The question was at which pressure the lattice parameter c of HfSi2GeO8 (Pmmm) would reach 6.3099 Å, within 0.0080 Å, and we answered it with PBEsol calculations in GPAW 26.7.0. Only the settings 0, 5, 10 and 20 GPa are admissible for the calculations.

The first run, at 0 GPa, gave 6.3610 Å. Since pressure usually shortens the lattice parameters, and our value was too high, we went to 5 GPa next. It came out at 6.3125 Å. So we had hit the target within the tolerance and stopped.